At which biaxial strain in the (110) plane does the mean nearest-neighbour distance of BeTe (zinc blende) come to 2.450 Å, within 0.001 Å? Calculations with SCAN in VASP 6.6.1 are used to answer this. Calculations are available only at the following settings: 0, +1.2, +2.4 and +3.6 %.

At +3.6 %, the first run yields 2.464 Å.

It is known that stretching a crystal usually moves its atoms apart. With the current value too high, the next run therefore uses +1.2 % and returns 2.450 Å. The result agrees with the target of 2.450 Å within the tolerance, so the search stops here.